Which of 17 crystals of four elements has a mean nearest-neighbour distance of 2.563 Å, to within 0.040 Å? Each candidate is calculated in turn with PBE in VASP. The candidates are listed below with their mean atomic mass, which is already known.

| candidate | mean atomic mass (u) |
|---|---|
| Cd3HgTe2Se2 (P3m1) | 119 |
| Cs4NbInBr12 (R-3m) | 94 |
| Zn2CdHgTe4 (Cm) | 119 |
| Ga4SbAs2N (Pm) | 71 |
| Cs2Ge2I3Cl3 (P-4m2) | 90 |
| Si3Ge3Pb2C2 (Imm2) | 74 |
| AlGaAu2O4 (P-3m1) | 69 |
| Cs2GePbBr6 (I4/m) | 103 |
| Ga3Ge2BiSe8 (C222) | 85 |
| CaLi4ZnSn2 (R-3m) | 46 |
| CaCdPCl (P-6m2) | 55 |
| Cs2Na2TeS (P4mm) | 79 |
| ScSnSe2I (I-4m2) | 90 |
| RbLiTa2O6 (Pmm2) | 55 |
| Zn6TeSeS4 (P3m1) | 61 |
| Y2TiCuO6 (P2_1/m) | 39 |
| LaZnNO (P4/nmm) | 59 |

Earlier results for crystals of four elements show that those with a higher mean atomic mass mostly have a larger mean nearest-neighbour distance, which guides the choice of candidate.

First, Cs2GePbBr6 is calculated: 3.033 Å. As the result is too high, the search moves to a lower mean atomic mass, choosing Ga4SbAs2N (71 u). This gives 2.265 Å. A linear estimate from the last two results points to a mean atomic mass of roughly 83 u. The closest remaining candidate is Ga3Ge2BiSe8, at 85 u, which gives 2.583 Å. This crystal is therefore the one that was looked for, and no further candidates need checking.